We seek the pressure for which the calculated band gap of W2Te2SeS (P3m1) equals 0.512 eV within 0.005 eV. All runs use rev-vdW-DF2 in Quantum ESPRESSO. Runs can be carried out at 0, 0.5, 1 and 2 GPa, and at no other setting.

The first run, at 0 GPa, gives 0.571 eV. An extreme setting was used first, and the value it produced is above the target. Because no setting lies further out, the search proceeds inward to 1 GPa, which gives 0.514 eV. The result lies within the tolerance of the target value, and the search stops after two runs.